Using PBE+D3(BJ) in VASP 6.6.1, we search for the number of layers at which the ionisation energy of HfS2 (CdI2 type) comes to 6.24 eV, allowing a deviation of 0.01 eV. Our calculations admit no settings other than 1, 2, 3 and 5 layers.

We begin at 1 layer and obtain 6.33 eV. With the first run at the outermost setting and its value too high, all remaining settings lie on a single side. The calculation therefore continues with 3 layers, which yields 6.30 eV. The last change points the right way without reaching the target, so we push on to 5 layers. There we find 6.24 eV. With this value inside the tolerance, the search stops. It takes three runs in all.